## Target minimum direct gap for CdSiAs2 (I-42d): scan of shear strain between [110] and [001]

The minimum direct gap of CdSiAs2 (I-42d) is to reach 1.07 eV within 0.01 eV. The shear strain between [110] and [001] needed is found by calculations with r2SCAN+rVV10 in the unnamed code. The available settings are limited to 0, +1.5, +3 and +4.5 %.

Starting at 0 %, the result is 1.14 eV. +1.5 % is tried next, as the first run, made at the outermost setting, came out too high and left settings on one side only. Result: 1.12 eV. By a straight line through the last two runs, the target lies at about +5.3 %. Run at +4.5 %, the nearest available: 0.99 eV. The last two runs, joined by a straight line, put the target near +2.7 %. At +3 %, the closest setting available: 1.07 eV. That matches 1.07 eV within tolerance, and the search stops here, after four runs.